Among 11 crystals that contain gallium, we look for one with a Debye temperature of 432.0 K within 8.0 K. The Debye temperature is calculated for one candidate at a time with PET-OMAD-S in UPET. The mean nearest-neighbour distance of each candidate is known from earlier calculations. The values are listed below.

| candidate | structure | mean nearest-neighbour distance (Å) |
|---|---|---|
| Ga5Bi3P2 | Imm2 | 2.4991 |
| Al2Ga2InAs5 | Cm | 2.4706 |
| Al2Ga3InN6 | Cm | 1.9286 |
| GaInP2 | P-4m2 | 2.4172 |
| Sc3Ta3AlGaN2 | Amm2 | 2.2827 |
| Ga3P2N | P3m1 | 2.1522 |
| Ga6Sb3AsP2 | Pmm2 | 2.4914 |
| Ga3In2As4P | R3m | 2.4593 |
| GaPt6Pb | P4/mmm | 2.7475 |
| Sc3Al3Ga2As8 | Cmm2 | 2.4919 |
| Al5GaInAs6P | Cm | 2.4436 |

Earlier results for crystals that contain gallium show that those with a larger mean nearest-neighbour distance mostly have a lower Debye temperature. This guides the choice among the candidates. Starting with GaInP2, the result is 324.6 K. Too low a result calls for a smaller mean nearest-neighbour distance. The candidate Sc3Ta3AlGaN2, at 2.2827 Å, gives 384.4 K. Drawing a straight line through the last two results gives a mean nearest-neighbour distance near 2.1756 Å. Ga3P2N, with a mean nearest-neighbour distance of 2.1522 Å, is the nearest candidate left and yields 418.4 K. Since the value is too low, Al2Ga3InN6 is taken next for its smaller mean nearest-neighbour distance of 1.9286 Å. The result is 603.8 K. The search ended without a match after four runs. Based on the results so far and the search rule, the sought crystal should have a mean nearest-neighbour distance between 1.9286 Å and 2.1522 Å. None of the untried candidates falls in this range. The closest result was that of Ga3P2N, with 418.4 K.